The in-plane stress of ScInCu2O4 (P-3m1) should come to −2.9 GPa, within 0.6 GPa. I search over the biaxial strain in the (0001) plane, with MACE-MPA-0 in MACE. Only -3, -1.5, +1.5 and +3 % can be computed, so I stay with those.

At +1.5 % the result is 2.8 GPa. The value so far is too high. Since more stretching needs more tensile stress, I moved to −1.5 %, which gave −3.2 GPa.

This is close enough to −2.9 GPa. The search ends after two runs. Between the runs, the exact target of −2.9 GPa would lie at about −1.35 %.